Using PET-OMat-S in UPET 0.3.1, I look for the strain along [111] under uniaxial stress at which In4Se3S (Pm-3m) reaches a volume per atom of 25.37 Å³, within 0.02 Å³. The settings I can compute are limited to -1.5, 0, +1.5 and +3 %.

Run one, at 0 %: 25.32 Å³. Result so far: too low. It is known that stretching a crystal usually gives it more volume, which points to +3 %. That run gives 25.57 Å³. The results at 0 % and +3 % bracket the target. I try +1.5 % in between and get 25.44 Å³. I stop here without a hit. The target, 25.37 Å³, falls between the results for the adjacent settings 0 % and +1.5 %, and neither result is close enough. I record 0 % as the closest, with 25.32 Å³, and a linear estimate of about +0.6 % for the point where 25.37 Å³ would be reached.